I want the share of Cd replaced by Zn at which CdCuAg (Imma) has a lattice parameter c of 6.9221 Å, to within 0.0100 Å. To find it, I run PET-OMAD-S calculations in UPET. The settings available to me are 0, 25, 50, 75 and 100 %, and nothing in between.

At 50 % I obtain 7.0893 Å. This is too high, and one run does not tell me which way to go, so I try 0 %. It gives 7.1856 Å. The last step went the wrong way, so I try 75 % on the other side. It gives 7.0051 Å. The result improved but is not there yet, so I continue in the same direction to 100 %, finding 6.9223 Å. With this I have met the target of 6.9221 Å after four runs.